We have 12 crystals of four elements. We want one with a volume per atom of 18.0 Å³, give or take 0.7 Å³. Each candidate is calculated in turn, using PET-OMat-S in UPET 0.3.1. We already know the mean atomic mass for every candidate. Here it is:

| candidate | structure | mean atomic mass (u) |
|---|---|---|
| Y2ScInN4 | R3m | 49.20 |
| Mg2ZnCd2Ni | F222 | 66.25 |
| AuPdSn6Bi2 | P2 | 143.36 |
| CoNiPd2O4 | C2/m | 49.31 |
| Ta3NbW2C6 | P-62m | 89.63 |
| MgZn4SeS4 | R3m | 49.30 |
| NbPb2BiO6 | P4/mmm | 81.23 |
| TaVCN | P31m | 64.48 |
| Mg3ZnC4N8 | R-3m | 18.65 |
| GaBBi4Sb2 | P3m1 | 145.00 |
| V3Al3Bi2Sb | C2 | 85.94 |
| Cd2Sn2As3P | C2 | 89.75 |

Among crystals of four elements, a higher mean atomic mass mostly goes with a larger volume per atom. This guides our choice.

1. We start with CoNiPd2O4. The result is 10.9 Å³.
2. To bring the value up, the next candidate has a higher mean atomic mass: NbPb2BiO6 (81.23 u). The result is 15.8 Å³.
3. Fit a straight line to the last two points. The target falls at a mean atomic mass of roughly 95.56 u. We pick Cd2Sn2As3P (89.75 u), the nearest one left. We get 28.7 Å³.
4. A linear estimate gives a mean atomic mass of about 82.68 u. We choose V3Al3Bi2Sb, whose mean atomic mass of 85.94 u is the closest remaining. The calculation gives 18.1 Å³.

This crystal meets the target, 18.0 Å³, and we stop after four runs.